Finding the pressure that gives Si3Ge (P3m1) a chosen volume per atom

The volume per atom of Si3Ge (P3m1) is to be brought to 19.9 Å³, within 0.1 Å³, by choosing the pressure. PBEsol calculations in GPAW are used. Calculations are available only at 0, 2, 4 and 8 GPa.

The search starts at 8 GPa. This gives 19.2 Å³.

So far the value was too low. The search moved to 2 GPa because pressure lowers the volume per atom. This run gave 20.3 Å³.

A straight line through the last two runs reaches the target at about 4.2 GPa. The nearest available setting is 4 GPa. It gives 19.9 Å³.

This is close enough to the target. The search took three runs in all.